# Tuning the in-plane stress of IrRu3O8 (Cmmm) by biaxial strain in the (010) plane

The aim was to find the biaxial strain in the (010) plane at which IrRu3O8 (Cmmm) has an in-plane stress of 12.767 GPa, to within 1.000 GPa, using r2SCAN calculations in VASP 6.6.1. Calculations are available only at -2, -1, +1 and +2 %, so the answer is limited to these settings.

The first run, at -2 %, gives -15.669 GPa. The value so far is too low, and since more stretching needs more tensile stress, the next run moved to -1 %, which gave -7.494 GPa. The change was in the right direction but too small, and the next run, at +2 %, goes further. It gives 12.777 GPa. This is within the tolerance, which ends the search after three runs.